We look for the biaxial strain in its plane that gives Sc2TeSe2 (single layer) an effective electron mass of 0.71 mₑ, to within 0.01 mₑ, using PBEsol in GPAW 26.7.0. The only settings we can calculate are 0, +1.2, +2.4 and +3.6 %.

The run at +3.6 % gives 0.93 mₑ. The value from the first run, at an end of the range, is too high. The search therefore continues on the remaining side with +2.4 %, and the result is 0.81 mₑ. We fit a straight line to the last two runs, which hits the target near +1.4 %. The run at +1.2 %, closest to that, gives 0.71 mₑ. This meets the target of 0.71 mₑ, so no further runs are needed.